Minimum direct gap across crystals of space group Pm

Among 12 crystals of space group Pm, I searched for one with a minimum direct gap of 0.71 eV, within 0.03 eV. The calculations used PBE+D3(BJ) in VASP, one candidate per run.

From earlier calculations we have the volume per atom for each candidate:

| candidate | volume per atom (Å³) |
|---|---|
| ZrHfSeS3 | 22.397 |
| ZrPtSe2S2 | 20.915 |
| Mo4Se5S3 | 18.883 |
| W2Mo2Se7S | 19.508 |
| Bi2Sb2Te2Se3S | 28.749 |
| Mo4SeS7 | 17.579 |
| GaInS2 | 23.655 |
| Bi2Sb2TeSe3S2 | 27.271 |
| HfTiAs2Br2 | 23.588 |
| W4SeS7 | 17.728 |
| ZrHfS6 | 20.041 |
| W4TeSe7 | 20.446 |

For crystals of space group Pm, earlier results link the two properties in opposite directions. Those with a larger volume per atom mostly have a smaller minimum direct gap. I picked candidates on that basis.

The search began with Mo4Se5S3. That gives 1.15 eV. The value is too high. Next came GaInS2, with a larger volume per atom of 23.655 Å³. That gives 1.05 eV. The result is above the target. I moved to a crystal with a larger volume per atom, Bi2Sb2TeSe3S2 with 27.271 Å³. It comes out at 0.22 eV. I stopped the search after three runs without a match. We were aiming for 0.71 eV. The results and the search rule put the wanted volume per atom between 23.655 Å³ and 27.271 Å³. No candidate left untried has a volume per atom in that window. The closest was GaInS2, with 1.05 eV.